At which biaxial strain in the (001) plane does the volume per atom of Ga4SbAs2P (Pm) reach 23.07 Å³, within 0.06 Å³? This is determined by calculations with PET-MAD-S 1.6 in UPET. No settings other than -3.6, -2.4, -1.2 and 0 % were considered in the calculations.

At 0 %, the first run yields 23.53 Å³. The next run used -1.2 %, which gave 23.11 Å³. This setting was chosen on the side indicated by physics, since stretching a crystal usually gives it more volume and the preceding value was too high. The target 23.07 Å³ is thereby reached within the tolerance, and no further runs were made.